At which share of Ti replaced by V does the density of TiO2 (I4_1/amd) reach 4.32 g/cm³, within 0.02 g/cm³? We answer this with PBEsol calculations in VASP 6.6.1. Our choice is restricted to 0, 25, 50, 75 and 100 %, because these are the only settings at which a run can be done.

The starting run at 0 % comes out at 3.90 g/cm³. The first run used a setting at one end of the range, and its value came out too low. That leaves only settings on one side, so the next run uses 25 %, which gives 4.00 g/cm³. We moved in the right direction, just not far enough. The next run, at 50 %, gives 4.11 g/cm³. A linear estimate from the last two runs puts the target near 98 %. We run at 100 %, the closest available setting, and get 4.32 g/cm³. That is within the tolerance, and the search ends here.